Using VASP with PBE, we search for the biaxial strain in the (001) plane that gives BaTiO3 (cubic perovskite) a band gap of 1.644 eV, accepting any result within 0.008 eV of this value. Runs are available at 0, +1, +2 and +3 % and at no other setting.

The search opens with a run at 0 %, which gives 1.699 eV. The extreme setting used in the first run produced a value that was too high, which leaves only one side of the range open. The run with +1 % follows and gives 1.641 eV.

Since this falls inside the tolerance, the search ends, after two runs in total. If the runs are interpolated, the setting at which the value is exactly 1.644 eV comes to about +0.95 %.